The question was at which strain along [111] under uniaxial stress the transverse strain of InSb (rock salt) reached 0.24 %, within 0.05 %. I answered it with calculations using PBEsol in Quantum ESPRESSO. Only the settings -1, -0.5, +0.5 and +1 % were available for runs, so I could not check anything in between.

My first run was at -1 %. It gave 0.47 %.
The result so far was too high, and a crystal that is stretched in one direction usually shrinks across it. That pointed to +0.5 % as the next setting, which gave -0.25 %.
A linear estimate from the previous two points gave about -0.52 %. I ran the nearest available setting, -0.5 %, which gave 0.24 %.
That matched the target of 0.24 % within the tolerance, so I stopped.